Search over pressure for Mg2Pb (antifluorite): the volume per atom should come to 23.74 Å³ within 0.10 Å³. Calculations: r2SCAN, GPAW 26.7.0. The available settings are 0, 2, 4 and 6 GPa, and no runs can be made at other values.

Initial setting 4 GPa gives 24.48 Å³. The last result is too high, and pressure lowers the volume per atom. The next run therefore uses 6 GPa and gives 23.72 Å³. This meets the target: 6 GPa, with 23.72 Å³.